Using MACE 0.3.16 with MACE-MPA-0+D3(BJ), we calculate the shear modulus of 9 crystals that contain antimony one at a time until one comes within 0.4 GPa of 21.1 GPa. The table below summarizes what earlier calculations give for the volume per atom of each candidate.

```
candidate      structure  volume per atom (Å³)
Al2InSbAs2            Cm                 26.28
Bi3Sb3Te6SeS2         Cm                 30.38
Bi3SbS6             R-3m                 25.26
GaAlSb2            P-4m2                 28.80
ScSb3Te2Se4          R3m                 27.23
BiSbI3Cl3             P3                 37.54
Bi2Sb2Te5S            Pm                 31.68
Ga3B2SbAs4           R3m                 19.69
Ba2BiSbO6          Fm-3m                 16.11
```

For crystals that contain antimony, a larger volume per atom has mostly gone along with a lower shear modulus in earlier results. That trend guides which candidate to try.

Our first calculation, for Bi2Sb2Te5S, yields 15.8 GPa. The value falls short, so we move to GaAlSb2, with a smaller volume per atom of 28.80 Å³, and obtain 26.1 GPa. A linear estimate from the last two results points to a volume per atom near 30.20 Å³. The nearest remaining candidate is Bi3Sb3Te6SeS2, at 30.38 Å³, which yields 18.3 GPa. No untried candidate has a volume per atom between 28.80 Å³ and 30.38 Å³, which is where the results so far and the search rule place the wanted crystal. The search therefore ends here without a hit, with Bi3Sb3Te6SeS2 closest at 18.3 GPa.